Picking out a crystal of wanted density from crystals of the CdI2 type

Target: a density of 16.25 g/cm³, within 0.40 g/cm³, from a pool of 10 crystals of the CdI2 type. Each run covers one candidate, using LDA in the unnamed code. The candidates and their known mean atomic masses are as follows.

```
candidate,mean atomic mass (u)
TiBr2,69.22
ZrSe2,83.06
TiS2,37.33
Ta2N,125.30
MoS2,53.36
SnSe2,92.22
Ni2H,39.46
TaS2,81.69
TaSe2,112.96
Ta2C,124.64
```

For crystals of the CdI2 type, earlier results mostly pair a higher mean atomic mass with a higher density. Candidates are picked with this in mind. A first run on Ni2H yields 8.92 g/cm³. Since the result falls short, the next pick has a higher mean atomic mass: SnSe2 at 92.22 u, yielding 6.23 g/cm³. Contrary to the rule of thumb, SnSe2 moved further from the target. Mean atomic mass alone does not decide the outcome, and we carry on. Since the result falls short, the next pick has a higher mean atomic mass: Ta2N at 125.30 u, yielding 16.05 g/cm³. Here the search ends, since this is the crystal that was looked for.